Dependence of the lattice parameter a of Mg2SiSnN4 (I-4) on pressure

Question: at which pressure does the lattice parameter a of Mg2SiSnN4 (I-4) reach 4.64 Å, within 0.01 Å? The answer is obtained from PBEsol calculations in VASP. Calculations are available only at 0, 2, 4 and 8 GPa.

The first run, at 0 GPa, gives 4.71 Å.

The result is too high. The next setting, 2 GPa, was taken on the side indicated by the fact that pressure usually shortens the lattice parameters. It gave 4.69 Å.

A straight line through the last two runs reaches the target at about 7.0 GPa. The nearest available setting is 8 GPa, which gives 4.64 Å.

The deviation from the target 4.64 Å is within the tolerance, so the search stops here.